The question is at which thickness of a film with (110) faces the mean nearest-neighbour distance of AlP (zinc blende) reaches 2.302 Å, within 0.003 Å. I answer it with PBE calculations in GPAW. I can run the calculations at 3.9, 7.7, 11.6 and 15.5 Å and at no other settings.

At 11.6 Å, the first run comes out at 2.359 Å. Too high so far, and one point does not show which way to move. A second run at 3.9 Å gives 2.303 Å. This meets the target 2.302 Å within the tolerance, so no further runs are needed.